The mean nearest-neighbour distance of AlGa2N3 (Cm) is to be brought to 1.9211 Å, within 0.0006 Å, by choosing the strain along [100] under uniaxial stress. Calculations use PBEsol in VASP 6.6.1. Only the settings -1.5, 0, +1.5 and +3 % are available for calculation.

The first run, at 0 %, gives 1.9158 Å. The last result was too low. The relevant physical fact is that stretching a crystal usually moves its atoms apart. Accordingly, +1.5 % was chosen next. This run gave 1.9198 Å. The target has not yet been reached in this direction. The next run is at +3 % and gives 1.9227 Å. The settings +1.5 % and +3 % are neighbours among those available. The target of 1.9211 Å lies between their results. Neither result is within the tolerance. The closer one comes from +1.5 %, with 1.9198 Å. A straight line between the two results reaches the target at about +2.2 %.